A wanted ionisation energy among films with (001) faces: search notes

Target: an ionisation energy of 7.015 eV (tolerance 0.100 eV) among 11 films with (001) faces. I run WC in GPAW on one candidate after another. Structure relaxation was done earlier, with PBE.

From earlier calculations I already have the band gap of each candidate:

```json
[
  {"candidate": "LiAlO2(001)", "crystal structure": "P4_12_12", "film": "6.3 Å", "band gap (eV)": 3.82},
  {"candidate": "PbSe(001)", "crystal structure": "rock salt", "film": "9.3 Å", "band gap (eV)": 0.73},
  {"candidate": "Si(001)", "crystal structure": "diamond", "film": "10.9 Å, H-capped", "band gap (eV)": 1.12},
  {"candidate": "MgSiO3(001)", "crystal structure": "–", "film": "7 Å, O at the surface", "band gap (eV)": 3.29},
  {"candidate": "TiO2(001)", "crystal structure": "–", "film": "7 Å, O at the surface", "band gap (eV)": 1.40},
  {"candidate": "BiS2(001)", "crystal structure": "C2/m", "film": "4.4 Å", "band gap (eV)": 1.44},
  {"candidate": "BiF3(001)", "crystal structure": "Pnma", "film": "7.6 Å", "band gap (eV)": 4.26},
  {"candidate": "MgF2(001)", "crystal structure": "rutile", "film": "4.6 Å", "band gap (eV)": 5.75},
  {"candidate": "Mg3Si3Se2O7(001)", "crystal structure": "–", "film": "7 Å, Se at the surface", "band gap (eV)": 0.97},
  {"candidate": "Ti3Se2O4(001)", "crystal structure": "–", "film": "7 Å, Se at the surface", "band gap (eV)": 0.54},
  {"candidate": "ZnBi2O6(001)", "crystal structure": "P4_2/mnm", "film": "5.0 Å", "band gap (eV)": 0.36}
]
```

I go by a trend from earlier results for films with (001) faces: the ones with a larger band gap mostly also have a higher ionisation energy.

1. I begin with Mg3Si3Se2O7(001) and get 4.927 eV.
2. That is below the target. I move to a larger band gap and take BiF3(001) (4.26 eV), which gives 7.335 eV.
3. The linear estimate from the last two results is a band gap of roughly 3.82 eV. The closest remaining candidate is LiAlO2(001), at 3.82 eV. Result: 6.338 eV.

No match found. I made three runs in total. The data so far and the search rule suggest the crystal should have a band gap from 3.82 eV to 4.26 eV, but every candidate left untried falls outside that range. The closest was BiF3(001) (7.335 eV).